There are 9 crystals that contain lead to choose from. We look for one with an effective electron mass of 0.191 mₑ, within 0.010 mₑ, calculating one candidate at a time with revPBE in SIESTA. The crystal structures had been relaxed beforehand with a different method, PBEsol. The table below lists the minimum direct gap of each candidate, as known from earlier calculations.

```
candidate     structure  minimum direct gap (eV)
Zn2Pb2Te2SeS       P3m1                    1.460
Ba2TiPbO6        P4/mmm                    1.118
Ba2HfPbO6        P4/mmm                    0.678
CdPbS2O6             Pm                    3.359
Si4GePbN8         F-43m                    1.997
Cs2Pb2Br3Cl3       Pmm2                    1.854
Ba2ZrPbO6        P4/mmm                    0.732
TiSnPb2O6          Amm2                    2.264
Cs2Pb2I3Br3        Pmm2                    1.486
```

The choice is guided by a trend seen in earlier results for crystals that contain lead. In these, the effective electron mass is mostly larger where the minimum direct gap is larger.

The first candidate is Ba2HfPbO6. Its effective electron mass comes out as 0.172 mₑ. Too low a result points to a crystal with a larger minimum direct gap. The choice is Ba2ZrPbO6, with 0.732 eV. It yields 0.193 mₑ. This lies within the tolerance. This crystal is the one that was sought.